At which pressure does RbPbI2Br (Pmmm) reach a minimum direct gap of 2.266 eV, within 0.030 eV? We answer that by running PBE+D3(BJ) calculations in SIESTA 5.4.2. We can only run it at 0, 2, 4 and 8 GPa, so those are the settings to pick from.

Starting at 8 GPa, we get 1.585 eV. Too low on the first try, and that was at the end of the range, so there is nothing further in that direction. We go to 4 GPa, which comes out at 1.917 eV. The linear estimate from the last two runs puts the target at about −0.2 GPa. At 0 GPa, the nearest option, we get 2.249 eV. So we're within the tolerance, and that ends the search.